We looked for a crystal with an elastic constant C13 of 99.9 GPa, within 8.0 GPa, among 15 crystals of space group I4_1md. Each candidate was calculated in turn with MACE-MPA-0 in MACE 0.3.16. Earlier calculations had already given the mean nearest-neighbour distance for every candidate. These values are collected below.

| candidate | mean nearest-neighbour distance (Å) |
|---|---|
| ScTaO4 | 2.003 |
| NbN | 2.232 |
| ReMoB2 | 2.065 |
| NbSiO4 | 1.813 |
| Ba2S3 | 2.725 |
| IrSnO4 | 2.026 |
| Ba2Te3 | 3.212 |
| Ba2O3 | 2.208 |
| VSiO4 | 1.799 |
| TaAs | 2.613 |
| NbS | 2.507 |
| TiS | 2.479 |
| VMoB2 | 2.055 |
| NbAs | 2.615 |
| MnMoB2 | 2.030 |

Earlier results for crystals of space group I4_1md had shown that those with a larger mean nearest-neighbour distance mostly had a lower elastic constant C13, and this guided the choice. For ScTaO4, the first candidate, the elastic constant C13 was 125.6 GPa. Since the result was too high, the search moved to ReMoB2, a crystal with a larger mean nearest-neighbour distance of 2.065 Å. Its value was 322.8 GPa. The result for ReMoB2 moved away from the target, against the rule of thumb, so the mean nearest-neighbour distance was not all that counted. The search went on. As the value was above the target, Ba2Te3 was calculated next, having a larger mean nearest-neighbour distance, 3.212 Å. It gave 17.4 GPa. Since the result was too low, the search moved to Ba2S3, a crystal with a smaller mean nearest-neighbour distance of 2.725 Å. Its value was 27.0 GPa. This was too low, so a crystal with a smaller mean nearest-neighbour distance was taken next: TiS, whose mean nearest-neighbour distance was 2.479 Å. It gave 105.3 GPa. This crystal was therefore the one sought, and the search ended after five runs.